## Solving for strain along [010] under uniaxial stress: the volume per atom of Li2ZrNiO4 (C2/m)

We look for the strain along [010] under uniaxial stress that brings the volume per atom of Li2ZrNiO4 (C2/m) to 10.11 Å³ within 0.01 Å³, using rigid-ion Morse in LAMMPS 22 Jul 2025. The set of possible settings consists of -2.4, -1.6, -0.8 and 0 % and nothing in between.

We start at −1.6 % and obtain 10.07 Å³. The current result is too low. We use the fact that stretching a crystal usually gives it more volume and choose −0.8 % as the next setting. This run gives 10.11 Å³. This matches the target 10.11 Å³ within the tolerance, so no further run is needed. The search uses two runs.